Using VASP 6.6.1 with TASK, I determine which of 12 crystals of four elements has an effective hole mass of 0.779 mₑ, to within 0.020 mₑ, by calculating one candidate after another. For the structures, I used those obtained earlier by relaxation with HSE06. The table below lists the band gap of each candidate, taken from earlier calculations.

```
candidate,band gap (eV)
Al2CuAuSe4 (I-4),1.720
YSc2InN4 (P2/m),1.703
Ga2BAs2P (Imm2),0.859
CuBSeS (I2_12_12_1),2.181
Al2CuAsSe2 (I-4m2),1.868
Ti2SnPbO6 (I4mm),1.992
Ca2Mg4Se3S3 (P2/c),3.747
Ca2Mg4Se3S3 (P2/m),3.945
ZnCdSi2As4 (I-4),1.955
Al2CuAsTe2 (I-4m2),1.675
AlCdNO (Pmc2_1),1.896
ZnGa2SiAs4 (I-42m),1.703
```

I guide the choice by a trend seen in earlier results for crystals of four elements: those with a larger band gap mostly have a larger effective hole mass.

Run 1: Ga2BAs2P, with an effective hole mass of 0.200 mₑ. With the result below the target, I go to a larger band gap and calculate CuBSeS (2.181 eV). It gives 0.774 mₑ. With this crystal the target is met, and I end the search after two runs.